### Finding the biaxial strain in the (0001) plane that gives Ti3Ga (P6_3/mmc) a set strain normal to the plane

The question is which biaxial strain in the (0001) plane brings the strain normal to the plane of Ti3Ga (P6_3/mmc) to -0.44 %, within 0.09 %. Each run uses PBEsol in VASP 6.6.1. The search is limited to runs at -1.5, -0.75, +0.75 and +1.5 %.

The first run, at -1.5 %, gives 0.85 %. The current value is too high. As a crystal that is stretched in a plane usually gets thinner across it, the search steps to +0.75 % and obtains -0.43 %. This is within tolerance of the target, -0.44 %, and the search ends after two runs.